Here I look among 12 films with (010) faces for one with an ionisation energy of 6.13 eV within 0.07 eV, calculating each candidate in turn with TPSS in VASP 6.6.1. The structures used here had already been relaxed with r2SCAN.

For each candidate I already know the band gap from earlier calculations:

\begin{tabular}{lrrr}
\hline
candidate & crystal structure & film & band gap (eV) \\
\hline
Cd2TeSe(010) & Pmn2\_1 & 8.9 Å & 1.5 \\
Li5AlO4(010) & Pmmn & 12.8 Å & 3.4 \\
CdSb(010) & Pbca & 8.3 Å & 0.7 \\
CaLiN(010) & Pnma & 3.6 Å & 0.3 \\
GeSnO4(010) & Cmmm & 10.0 Å & 1.2 \\
Sn3Te2Se(010) & C2/m & 13.1 Å & 0.6 \\
Cd3SeS2(010) & Imm2 & 6.3 Å & 1.7 \\
RbK2Cl3(010) & Immm & 12.7 Å & 5.3 \\
MgZn2Se3(010) & Imm2 & 6.1 Å & 2.4 \\
Al2InSb3(010) & Imm2 & 13.3 Å & 0.7 \\
In3SbAsP(010) & Imm2 & 4.4 Å & 1.1 \\
Pb5Se2S3(010) & Immm & 9.2 Å & 1.0 \\
\hline
\end{tabular}

I choose using a trend from earlier results for films with (010) faces: where the band gap is larger, the ionisation energy is mostly higher as well. First I calculate Cd2TeSe(010): 5.50 eV. Too low. I move to a larger band gap and choose MgZn2Se3(010) (2.4 eV), which gives 6.14 eV. With this I have found the crystal for the target of 6.13 eV after two runs.